Searching crystals of space group Cc for a chosen effective hole mass

The question was which of 8 crystals of space group Cc had an effective hole mass of 1.35 mₑ, within 0.05 mₑ. We calculated the effective hole mass one candidate at a time, with PBE in CP2K. The geometries came from an earlier relaxation with PBEsol.

Here is the band gap for each candidate, as known from earlier calculations.

| candidate | band gap (eV) |
|---|---|
| Al2InN3 | 2.098 |
| P2Te2O9 | 3.637 |
| BaGa2O4 | 3.079 |
| In3AsP2 | 0.312 |
| Cd4SiS6 | 1.531 |
| SrGa2O4 | 2.977 |
| AlGaInN3 | 1.756 |
| GaCuSeS | 0.521 |

The choice was guided by earlier results for crystals of space group Cc, where those with a larger band gap mostly also had a larger effective hole mass.

The search began with AlGaInN3, at 0.47 mₑ.

With the result below the target, we chose BaGa2O4, which had a larger band gap at 3.079 eV, and got 1.41 mₑ.

We drew a straight line through the last two points, which hit the target at a band gap of about 2.995 eV. The closest remaining candidate was SrGa2O4 (2.977 eV), and it came out at 1.37 mₑ.

That matched the target of 1.35 mₑ, and the search ended after three runs.